The volume per atom of Al2AsP (R3m) is to be brought to 22.215 Å³, within 0.005 Å³. The required share of Al replaced by Ga is found by runs with PBE, done in the unnamed plane-wave code. The runs are limited to 0, 25, 50, 75 and 100 %.

The starting point is 100 %. There, 22.253 Å³ is found.

Too high a value was returned by the first run. That run had been made at an extreme setting. For this reason the remaining candidates all lie on one side, and 50 % is taken next. The result is 22.214 Å³. This lies within the tolerance of the target. The search is finished after two runs.